Sought: the strain along [001] under uniaxial stress that gives Si3Ge2SnN8 (Pm) a maximum zone-centre phonon frequency without LO shift of 1017.3 cm⁻¹ ± 0.8 cm⁻¹. Method: PBE. Program: the unnamed code. Calculations are available only at -2, -1, 0, +1 and +2 %.

At 0 %, the calculation yields 1011.1 cm⁻¹.

The result lies below the target. To find out which way the value moves, a run at +1 % is made, giving 1006.8 cm⁻¹.

A straight line through the last two results puts the target near -1.4 %. At -1 %, the nearest setting available, the value is 1014.4 cm⁻¹.

A straight line through the last two runs reaches the target at about -1.8 %. The nearest available setting is -2 %, which gives 1016.8 cm⁻¹.

This satisfies the tolerance for the target value 1017.3 cm⁻¹, and the search ends after four runs.